Which of 10 crystals that contain aluminium comes to a minimum direct gap of 2.220 eV, within 0.100 eV, was determined through successive TASK calculations in GPAW 26.7.0, one candidate per run. The crystal structures used in these calculations had previously been relaxed with PBE. The table below gives the known mean atomic mass of every candidate.

```
candidate            structure  mean atomic mass (u)
AlGaSbAs                   R3m                    73
ZnAl2O4                 spinel                    26
Al3InSb4                  Pmm2                    85
Al2Ga2AsP3                  Cm                    45
AlGa2As3                  P3m1                    65
GaAlAs2                    R3m                    62
AlGaIn2As2P2                Pm                    67
Al4Te2SeS                   Pm                    59
LaAlO3        cubic perovskite                    43
AlCuTe2                  I-42d                    86
```

In earlier results for crystals that contain aluminium, the minimum direct gap mostly falls as the mean atomic mass rises, and this relation guided which candidate came next.

For Al3InSb4, the first crystal calculated, the minimum direct gap is 1.912 eV. This is too low, so a crystal with a lower mean atomic mass is taken next: AlGaIn2As2P2, with a mean atomic mass of 67 u. It gives 1.497 eV. With AlGaIn2As2P2, the result moved away from the target despite the rule of thumb, a sign that the mean atomic mass does not account for everything. As the value is below the target, GaAlAs2 is chosen next for its lower mean atomic mass of 62 u, and it gives 1.712 eV. A linear estimate from the two latest results places the target near a mean atomic mass of 50 u. The nearest remaining crystal is Al2Ga2AsP3 (45 u), which yields 2.236 eV. Its result meets the target of 2.220 eV within the tolerance, which identifies it as the crystal sought.